Using VASP 6.6.1 with PBEsol, runs at several settings were made to find the pressure at which the minimum optical phonon frequency of ZrH2 (I4/mmm) is 1214 cm⁻¹, within 7 cm⁻¹. Only the settings 0, 5, 10 and 15 GPa were available for the runs.

A first run was made at 0 GPa and gave 1069 cm⁻¹. A value below the target was obtained in the first run, which used a setting at one end of the range. The search is therefore continued on the one remaining side, with 10 GPa. The result is 1172 cm⁻¹. Drawing a straight line through the last two results, the target would be reached at about 14.1 GPa. The closest setting available is 15 GPa, and it gives 1217 cm⁻¹. As this falls within the allowed deviation from 1214 cm⁻¹, the search stopped here, having taken three runs in total.

The following table brings together each of these runs, listed in the order they were done.

```
pressure (GPa)	min. optical phonon at Γ (cm⁻¹)
0	1069
10	1172
15	1217
```